Among 11 crystals of three elements, we look for one whose bulk modulus comes to 84.47 GPa, with a tolerance of 8.00 GPa. We compute the bulk modulus candidate by candidate, using PET-MAD-S 1.6 in UPET 0.3.1.

Each candidate's volume per atom is known from earlier calculations. The values are as follows.

| candidate | volume per atom (Å³) |
|---|---|
| In5AuS8 (F-43m) | 22.80 |
| NbMoAs2 (P2_1/m) | 17.16 |
| GeSn2Pb (P-4m2) | 33.63 |
| CsKSe3 (Cmc2_1) | 34.95 |
| CdPb3S4 (Pm-3m) | 25.31 |
| Lu2ScGa9 (P-3m1) | 17.63 |
| TaNb3N4 (P-6m2) | 10.67 |
| Ta5VN6 (P-6) | 11.13 |
| BaCuTe2 (P4/nmm) | 30.81 |
| TiInN2 (P4/mmm) | 11.16 |
| Hg4TeS3 (P3m1) | 28.31 |

To choose the next candidate, I rely on earlier results for crystals of three elements: those with a larger volume per atom mostly have a lower bulk modulus.

1. Our first calculation treats BaCuTe2 and gives a bulk modulus of 38.88 GPa.
2. This is below the target, so we pick a crystal with a smaller volume per atom next: Hg4TeS3, with a volume per atom of 28.31 Å³. It gives 48.71 GPa.
3. A straight line through the last two results places the target at a volume per atom of about 19.22 Å³. Of the remaining candidates, Lu2ScGa9 comes closest (17.63 Å³), and it gives 73.08 GPa.
4. The last two results suggest, by a straight line, a volume per atom of about 12.64 Å³ for the target. Among the candidates left, TiInN2 (11.16 Å³) is nearest, and its result is 217.25 GPa.
5. Drawing a straight line through the last two points, we find the target at a volume per atom of roughly 17.12 Å³. We choose NbMoAs2, whose volume per atom of 17.16 Å³ lies closest, and obtain 141.73 GPa.

For the target of 84.47 GPa, the rule and the results so far narrow the volume per atom to the range between 17.16 Å³ and 17.63 Å³. None of the remaining candidates lies in that range, so the search finds no crystal. Lu2ScGa9's value of 73.08 GPa is the closest I obtain.